**Al2GaInN4 (P4/mmm) with the pressure varied to match a required mean nearest-neighbour distance**

Using PET-MAD-S 1.6 in UPET 0.3.1, we searched for the pressure at which the mean nearest-neighbour distance of Al2GaInN4 (P4/mmm) equalled 2.012 Å within 0.001 Å. The available settings were 0, 2, 4 and 8 GPa, and no calculations were made between or beyond them.

Starting at 0 GPa, we found 2.028 Å. The result so far was too high. Since pressure usually brings the atoms closer together, the next run used 4 GPa, which gave 2.020 Å. Drawing a straight line through the last two results, we estimated the target at about 8.0 GPa. We ran at 8 GPa, the nearest available setting, and obtained 2.013 Å. The result was close enough to 2.012 Å, within the tolerance, and the search stopped here.